Calculations with r2SCAN in VASP, performed for one candidate at a time, were used to find which of 9 films with (100) faces has an electron affinity of 4.757 eV, within 0.100 eV. Earlier calculations provide the band gap for every candidate, as given below.

```
candidate        crystal structure    film  band gap (eV)
SnO2(100)                     Pbcn   4.7 Å            1.9
AlGa4Sb5(100)                 Imm2   4.3 Å            1.3
Zn2CdSeS2(100)               I-4m2   7.9 Å            2.3
Sr2TiSnO6(100)                I4/m   5.6 Å            3.6
Cs2S3(100)                  Cmc2_1  11.4 Å            1.8
LiC(100)                      Immm   7.3 Å            3.8
MgZn3CdSe5(100)               Imm2   8.2 Å            2.2
Cd5Se4S(100)                  Immm   7.9 Å            0.5
NbVBi2O8(100)                I-4m2  11.1 Å            2.9
```

Earlier results for films with (100) faces show that those with a larger band gap mostly have a smaller electron affinity, and this trend guided the choice of candidates.

We began with NbVBi2O8(100), whose electron affinity comes out as 4.634 eV.

Next, Zn2CdSeS2(100) was chosen for its smaller band gap of 2.3 eV, since the previous value was too low. It yields 3.798 eV.

This step, to Zn2CdSeS2(100), went against the rule of thumb, indicating that the band gap alone does not decide. The search was continued. Being too low, the value calls for a smaller band gap. For Cs2S3(100), with 1.8 eV, the result is 2.488 eV.

For Cs2S3(100), the value departs from the target despite the rule of thumb, showing that the band gap is not all that matters. We proceeded with the search. With the value below the target, we turned to Cd5Se4S(100), whose band gap is smaller at 0.5 eV, giving 4.821 eV.

This crystal is therefore the one sought, and the search ended after four runs.